This search asks at which strain along [100] under uniaxial stress GaCuTe2 (I-42d) reaches a volume per atom of 27.58 Å³, within 0.02 Å³. The unnamed code with r2SCAN supplies the values. The available runs use -1.5, 0, +1.5 and +3 %, and nothing lies in between.

At 0 %, the first calculation yields 27.33 Å³.

So far the value is too low. We know that stretching a crystal usually gives it more volume. This points to +1.5 % as the next setting, and it yields 27.45 Å³.

A linear estimate gives about +3.1 %. Since +3 % is the nearest available setting, we run it and get 27.59 Å³.

The search ends here, since the result matches 27.58 Å³ within the tolerance.